The pressure at which Cs2PbO3 (Cmc2_1) reaches a target lattice parameter a

This entry records a search for the pressure that brings the lattice parameter a of Cs2PbO3 (Cmc2_1) to 11.110 Å, with a tolerance of 0.020 Å. Each run uses PBEsol in VASP. The settings open to calculation are limited to 0, 1, 2 and 4 GPa.

The initial calculation, at 4 GPa, returns 10.956 Å. At this stage the result is too low. It is known that pressure usually shortens the lattice parameters, so the search moved to 1 GPa, which gave 11.214 Å. On a linear estimate from the two latest runs, the target lies near 2.2 GPa. The nearest setting is 2 GPa, giving 11.116 Å. This meets the target within the tolerance, so the search is complete after three runs.

For reference, the runs are summarised here in the sequence in which they were made.

| pressure (GPa) | a (Å) |
|---|---|
| 4 | 10.956 |
| 1 | 11.214 |
| 2 | 11.116 |